Target volume per atom for Ba2TiRuO6 (P4/mmm): search over biaxial strain in the (001) plane

Calculations with PBEsol in VASP are used to determine the biaxial strain in the (001) plane at which the volume per atom of Ba2TiRuO6 (P4/mmm) equals 12.31 Å³, within 0.01 Å³. Calculations are available only at the following settings: -1.5, -1, -0.5 and 0 %.

The search starts at 0 %, with a result of 12.48 Å³. It is known that stretching a crystal usually gives it more volume. As the value was too high, the search moved to -1 %, and the result was 12.31 Å³. This lies within the tolerance of the target value, and the search ends here.